Matching a target ionisation energy among films that contain selenium

The ionisation energy of 13 films that contain selenium is not yet known. One with 5.643 eV, within 0.060 eV, is wanted. They are calculated one at a time with PBEsol in GPAW 26.7.0. All calculations start from structures relaxed with PBE. Earlier calculations provide the band gap of every candidate. The table shows them.

| candidate | crystal structure | film | band gap (eV) |
|---|---|---|---|
| MgZn2SeS2(11-20) | P3m1 | 7.9 Å | 2.37 |
| Zr3Se2O4(100) | – | 7 Å, Se at the surface | 0.20 |
| Mg2SeS(11-20) | P3m1 | 10.4 Å | 2.94 |
| Zn2SeS(010) | Pmc2_1 | 20.5 Å | 1.52 |
| Zn4SeS3(10-10) | – | 13 Å, Se at the surface | 1.67 |
| Bi2Sb2Te3Se3(010) | Cm | 8.4 Å | 0.82 |
| Na2Se(110) | – | 10 Å, Na at the surface | 2.00 |
| CuSbSe2(010) | Pnma | 8.1 Å | 0.30 |
| ZnCdHgSe3(11-20) | P3m1 | 8.6 Å | 1.11 |
| MgCdSe2(11-20) | P3m1 | 4.3 Å | 2.55 |
| HfSiSe(100) | P4/nmm | 7.1 Å | 0.20 |
| MgCd3Te2Se2(11-20) | P3m1 | 4.5 Å | 2.50 |
| BeCd2Se2S(010) | Imm2 | 18.4 Å | 1.20 |

Earlier results on films that contain selenium give a trend. Where the band gap is larger, the ionisation energy is mostly higher. The choice of candidate follows it.

1. The search starts with CuSbSe2(010). The result is 4.724 eV.
2. This is below the target. A candidate with a larger band gap is needed, and Zn4SeS3(10-10) (1.67 eV) is chosen. It gives 5.613 eV.

This crystal is the one sought. No further candidates need checking.